We have 9 crystals of space group F-43m. We want one with a formation energy of -2.92 eV/atom, give or take 0.10 eV/atom. Each candidate is calculated separately with PBEsol in VASP.

Earlier calculations already give the mean nearest-neighbour distance for each candidate. The table shows them.

| candidate | mean nearest-neighbour distance (Å) |
|---|---|
| KLaHfPbO6 | 2.218 |
| FeCoRuSi | 2.473 |
| BaLiTiNbO6 | 2.130 |
| Cu2AuBi | 2.831 |
| TiCoNiRu | 2.529 |
| KNaVF6 | 2.012 |
| MgCdAuSn | 2.997 |
| InAu4P | 2.874 |
| Co2NiSn | 2.536 |

Here is a rule of thumb for crystals of space group F-43m. When the mean nearest-neighbour distance is larger, the formation energy is mostly higher, too. Earlier results support this, and we use it to choose. We start with Cu2AuBi. The result is 0.29 eV/atom. The value is above the target. Next comes a crystal with a smaller mean nearest-neighbour distance: KNaVF6, at 2.012 Å. Its result is -2.91 eV/atom. This meets -2.92 eV/atom within the tolerance. So the search has found its crystal.